## YScAl2N4 (Pmm2): setting the band gap by strain along [100] under uniaxial stress

The question is which strain along [100] under uniaxial stress brings the band gap of YScAl2N4 (Pmm2) to 0.637 eV, within 0.006 eV. Calculations with LDA in Quantum ESPRESSO answer it. The available settings are -4.5, -3, -1.5 and 0 %. No others can be run.

At 0 %, the first result is 0.674 eV. The first setting lay at the edge of the range. The resulting value was too high. The search could only continue in one direction. It continued with −3 %. The value there is 0.595 eV. Fitting a straight line to the last two points puts the target at about −1.4 %. The run at −1.5 %, the nearest option, gives 0.635 eV. The result lies within the tolerance. No further runs are needed.